### Which strain along [010] under uniaxial stress brings the volume per atom of GeSnO4 (Cmmm) to a set value

Using LDA in CP2K 2026.2, we calculate the volume per atom of GeSnO4 (Cmmm) at several values of the strain along [010] under uniaxial stress until it reaches 10.518 Å³, within 0.030 Å³. Here the available settings are -3, -1.5, 0, +1.5 and +3 %, and results exist for no others.

At 0 %, the first run gives a value of 10.373 Å³. We know that stretching a crystal usually gives it more volume. With the value so far too low, this tells us to continue with +3 %, and that run yields 10.637 Å³. On a straight line through the last two points, the target lies at about +1.6 %. The closest setting we can use is +1.5 %, and there the result is 10.502 Å³. Since this lies within the tolerance of the target value, we stop here, having made three runs in total.

The following table gathers the runs from the steps above, kept in the sequence in which they were made.

| strain (%) | volume per atom (Å³) |
|---|---|
| 0 | 10.373 |
| 3 | 10.637 |
| 1.5 | 10.502 |